For WSeS (single layer), we searched for the biaxial strain in its plane at which the film height equals 3.185 Å to within 0.005 Å, using MACE-MPA-0 as implemented in MACE 0.3.16. Only the settings -1.5, 0, +1.5 and +3 % are accessible in these calculations.

The search begins at 0 %, with a result of 3.257 Å.
Because the value is too high and one run gives no direction, we made a second run at +3 %. This yields 3.187 Å.
That result lies within the tolerance, so the search stops after two runs.